The task is to identify which of 10 crystals of three elements has a mean nearest-neighbour distance within 0.020 Å of 2.853 Å, calculating the mean nearest-neighbour distance with r2SCAN+D3(BJ) in GPAW for one candidate at a time. The following table gives the known mean atomic mass of every candidate.

| candidate | structure | mean atomic mass (u) |
|---|---|---|
| Mo2SeS3 | Cm | 61.18 |
| ZrTiSe4 | P2/m | 75.83 |
| BiSeI | Pnma | 138.28 |
| Cd2HgSe3 | P3m1 | 110.39 |
| AlInTe2 | P-6m2 | 99.25 |
| Al4As3P | Cm | 45.46 |
| BaAg2S2 | P-3m1 | 83.44 |
| WMoS4 | P-6m2 | 68.01 |
| NbBiTe4 | P2_1/m | 135.38 |
| HfSeS | P2/m | 96.51 |

Earlier results show a trend for crystals of three elements. Those whose mean atomic mass is higher mostly have a larger mean nearest-neighbour distance, and this guides the selection.

We start with BaAg2S2: 2.753 Å. To bring the value up, AlInTe2 is chosen for its higher mean atomic mass of 99.25 u. It yields 2.708 Å. Against expectation, AlInTe2 moves the result away from the target. The mean atomic mass is therefore not the only factor, and further candidates follow. To bring the value up, NbBiTe4 is chosen for its higher mean atomic mass of 135.38 u. It yields 2.855 Å. This crystal meets the target of 2.853 Å, and the search stops here.